Adjustment of the share of Be replaced by Hf to reach a chosen entropy at 298 K for Be (hcp)

Target: an entropy at 298 K of 41.0 J/(K·mol of atoms) for Be (hcp), within 2.0 J/(K·mol of atoms). The setting varied is share of Be replaced by Hf, and each run is carried out with PET-OMAD-S in UPET 0.3.1. The workflow supports runs at the following settings only: 0, 50, 75 and 100 %.

We start at 100 %, which gives 45.8 J/(K·mol of atoms). The first run used a setting at the end of the available range, and its result was too high. Only settings on one side therefore remain, and the next to try is 50 %, which gives 25.5 J/(K·mol of atoms).

The target lies between the results at 50 % and 100 %, so the next run is at 75 %, between the two. It gives 37.6 J/(K·mol of atoms). The search ends without a match. Settings 75 % and 100 % are adjacent and bracket 41.0 J/(K·mol of atoms), yet both results fall outside the tolerance. Of the two, 75 % comes closest with 37.6 J/(K·mol of atoms), and linear interpolation places the target at roughly 85 %.